Goal: find the strain along [0001] under uniaxial stress at which the band gap of Mo2SeS3 (P3m1) is 0.652 eV, give or take 0.010 eV. The calculations are done with PBE+D2 in ABINIT 10.8.3. Before these calculations, all structures were relaxed with PBE+D3(BJ). Only a fixed set of settings is available for runs, namely -3, -2, -1 and 0 %.

We start at −3 % and get 0.506 eV. The first run already used the setting at one end of the range, and the result came out too low. That leaves only the settings on one side, so the next run uses −1 %, which gives 0.626 eV. Going further in the same direction, the run at 0 % gives 0.684 eV. So the target of 0.652 eV is bracketed by two neighbouring settings, −1 % and 0 %, without either being close enough. The closest result is 0.626 eV, for −1 %. A linear estimate between the two puts the crossing at about −0.6 %.